**The minimum direct gap of BiSbTe2S (single layer) as a function of biaxial strain in its plane**

This section determines the biaxial strain in its plane at which the minimum direct gap of BiSbTe2S (single layer) reaches 1.008 eV, within 0.010 eV. The answer is obtained from PBE calculations in FLEUR. The calculations used structures previously relaxed with PBEsol. The available runs are restricted to the settings 0, +1.5, +3 and +4.5 %.

The search starts at 0 %, where the result is 1.140 eV.

Because the initial run was made at the extreme setting and its value was too high, the search could continue in one direction only. At +3 % the value is 1.013 eV. The result agrees with the target of 1.008 eV within the tolerance, so no further run is needed.